Selecting a crystal with a set effective electron mass from crystals of space group Pn-3m

Among 13 crystals of space group Pn-3m, the workflow seeks one with an effective electron mass within 0.010 mₑ of 0.299 mₑ, calculating the effective electron mass with PBEsol in Quantum ESPRESSO 7.5 for one candidate at a time.

From earlier calculations, the candidates have the following values of band gap:

```
candidate  band gap (eV)
Li2O                2.69
Cu2S                1.31
Na2O                0.65
K3LiO2              1.64
Ba2Cl3F             5.45
Sr2ClF3             5.83
Cu2Se               1.67
Mg3P2               0.99
Rb3LiO2             1.08
Mg3BeC2             0.65
Mg3As2              0.59
Na3LiTe2            2.18
KNa3O2              1.54
```

Among crystals of space group Pn-3m, earlier results show that a larger band gap mostly goes with a larger effective electron mass. This guides the choice of candidates.

The search starts with Li2O, whose effective electron mass comes out as 0.540 mₑ.

Since the value is too high, the next candidate is Na2O, whose band gap is smaller (0.65 eV). Result: 0.234 mₑ.

Linear estimate: band gap of about 1.08 eV. Nearest remaining candidate: Rb3LiO2 (1.08 eV), giving 0.382 mₑ.

From a straight line through the last two runs, the target lies near a band gap of 0.84 eV. Mg3P2 (0.99 eV) is nearest among the rest and gives 0.306 mₑ.

This is the crystal being looked for. The search ends after four runs.